This search looks for the biaxial strain in the (0001) plane that brings the mean nearest-neighbour distance of Hf3TiNb2N6 (P-3m1) to 2.2039 Å within 0.0010 Å. All runs use PBEsol in VASP. For now, the runs are limited to the settings -0.75, 0, +0.75 and +1.5 %.

The first run, at +1.5 %, gives 2.2112 Å.

The value so far is too high. Because stretching a crystal usually moves its atoms apart, the next run uses +0.75 %, which gives 2.2044 Å.

That is close enough to 2.2039 Å, and the search stops after two runs.